**VCuSeS (Pmm2): finding the biaxial strain in the (001) plane that gives a wanted in-plane stress**

We looked for the biaxial strain in the (001) plane at which the in-plane stress of VCuSeS (Pmm2) comes to 0.7 GPa, allowing a tolerance of 0.1 GPa. Each run used PBEsol in GPAW. Bear in mind that we can only look at -1, -0.5, +0.5 and +1 %, since those are the settings for which runs can be done here.

The search begins at −0.5 %, which gives −0.4 GPa.

The value so far is too low. Since more stretching needs more tensile stress, the next setting to try is +1 %, which gives 0.7 GPa.

That is close enough to the target of 0.7 GPa, and the search ends.